Which of 8 crystals that contain nitrogen has an effective electron mass of 0.33 mₑ, within 0.01 mₑ? The effective electron mass is calculated with PBEsol in VASP 6.6.1, one candidate at a time.

Each candidate's band gap, as found in earlier calculations, appears in the table below.

| candidate | band gap (eV) |
|---|---|
| Y2Sc2AlInN6 (Cm) | 0.683 |
| GaAl3N4 (P-43m) | 3.311 |
| YScB4N6 (Cm) | 1.981 |
| Sc2InN3 (P3m1) | 1.676 |
| Zr2SiGe3N8 (Cm) | 1.078 |
| KLi3H8N4 (I-4) | 2.235 |
| Lu2ScInN4 (I-4m2) | 0.536 |
| Sc2AlIn2N5 (C2/m) | 1.496 |

The search is guided by a trend seen in earlier results for crystals that contain nitrogen: where the band gap is larger, the effective electron mass is mostly larger as well.

First comes YScB4N6. Its effective electron mass is 1.37 mₑ.

The result is too high. A crystal with a smaller band gap follows, Lu2ScInN4 at 0.536 eV, and gives 0.24 mₑ.

The last two results, joined by a straight line, call for a band gap near 0.651 eV. Among those left, Y2Sc2AlInN6 (0.683 eV) is closest. It gives 0.33 mₑ.

Its result meets the target of 0.33 mₑ within the tolerance, and the search among the crystals ends.